Goal: a maximum zone-centre phonon frequency without LO shift of 631.73 cm⁻¹ (tolerance 10.00 cm⁻¹) among 9 crystals that contain gallium. Method: PET-OMAD-S in UPET 0.3.1, one candidate per run. I start from the bulk modulus of the candidates, which earlier calculations have already determined. The values are listed below.

```
candidate          bulk modulus (GPa)
AlGa3P4 (P-43m)                 79.46
AlGaIn2Sb4 (P3m1)               44.74
Ga3InSb3As (R3m)                49.14
GaInO3 (R3c)                   171.43
AlGaAg2S4 (I-4)                 69.96
Y6GaInN8 (C2/m)                164.29
GaCuSiSe4 (I-4)                 43.88
LiGa2Rh (Heusler)              115.10
Sc2GaBiN4 (C2/m)               166.75
```

To choose among the candidates, I rely on earlier results for crystals that contain gallium, which show that those with a higher bulk modulus mostly have a higher maximum zone-centre phonon frequency without LO shift.

Starting candidate: GaCuSiSe4, result 406.27 cm⁻¹. The result is below the target. Next came LiGa2Rh, with a higher bulk modulus of 115.10 GPa, which gave 387.05 cm⁻¹. Against the rule of thumb, LiGa2Rh moved away from the target. Since the bulk modulus does not decide everything, I carried on. Since the value falls short of the target, I took GaInO3, whose bulk modulus is higher at 171.43 GPa. The result was 626.09 cm⁻¹. That matches the target of 631.73 cm⁻¹ within the tolerance, so this is the crystal I was after.